This memo sets out a search for the strain along [001] under uniaxial stress giving HfO2 (P4_2/nmc) a density of 10.553 g/cm³ within 0.020 g/cm³, using PBEsol calculations in VASP 6.6.1. For this study, calculations are possible at -1.5, 0, +1.5 and +3 % and at no other setting.

The initial run was made at 0 % and gave 10.797 g/cm³. With the current result too high, the search moves to +1.5 %, because stretching a crystal usually lowers its density. The new value is 10.671 g/cm³. On a linear estimate the target lies at roughly +2.9 %, so the next run was at +3 %. It gives 10.547 g/cm³. The result is within tolerance of the target of 10.553 g/cm³, and the search closes here.